## Search among films that contain antimony for a wanted ionisation energy

Target ionisation energy 4.870 eV, tolerance 0.040 eV, among 12 films that contain antimony. Calculations one candidate at a time, r2SCAN in VASP 6.6.1.

Known band gap per candidate, taken from previous calculations:

```
candidate,crystal structure,film,band gap (eV)
Al4SbAs3(010),Cm,6.2 Å,0.51
Al2GaSb3(010),Imm2,6.5 Å,0.28
La2SbTe3(100),P4/nmm,8.8 Å,0.37
YPtSb(110),half-Heusler,4.6 Å,0.23
In3SbP2(010),Imm2,12.9 Å,0.76
InSb(11-20),wurtzite,4.6 Å,1.61
GaIn2Sb2As(010),Imm2,13.3 Å,0.25
CdSb(010),Pbca,12.4 Å,0.74
Al3Ga3Sb2As4(010),Cm,12.5 Å,0.86
NbRuSb(110),half-Heusler,8.7 Å,0.18
Sn2SbBr(11-20),P-6m2,4.3 Å,0.56
AlIn4Sb5(010),Cm,9.1 Å,1.06
```

Guide for the search: in films that contain antimony, earlier results pair a larger band gap mostly with a higher ionisation energy.

Run 1: YPtSb(110). Result 3.472 eV. Being below the target, this result points to a crystal with a larger band gap. InSb(11-20), whose band gap is 1.61 eV, gives 5.226 eV. Since the value is above the target, AlIn4Sb5(010) follows, with its smaller band gap of 1.06 eV. It gives 4.859 eV. This crystal meets the target within tolerance, found after three runs. End of search.